Searching crystals of space group F-43m for a wanted transverse speed of sound

Here the search runs over crystals, not settings: 9 crystals of space group F-43m, each calculated in turn with MACE-MPA-0 in MACE, until one has a transverse speed of sound of 2.3 km/s within 0.1 km/s.

The table below lists the mean nearest-neighbour distance of every candidate, taken from earlier calculations.

```
candidate,mean nearest-neighbour distance (Å)
Mg4SiGeO8,1.837
SiGeO4,1.636
TiCrCo4,2.483
ZnIn4CdS8,2.522
Hf5GeN8,2.051
Al4CdCuO8,1.957
BaNaNbSnO6,2.198
Au4PbBi,3.041
Li2InNi,2.696
```

Among crystals of space group F-43m, a larger mean nearest-neighbour distance mostly goes with a lower transverse speed of sound, according to earlier results. This helps us choose. The first candidate is SiGeO4, with a transverse speed of sound of 4.2 km/s. Too high. We pick a crystal with a larger mean nearest-neighbour distance, BaNaNbSnO6 (2.198 Å), and get 3.9 km/s. This lies above the target. A crystal with a larger mean nearest-neighbour distance comes next, namely Li2InNi (2.696 Å), and the result is 2.3 km/s. So this is the crystal we wanted, found after three runs.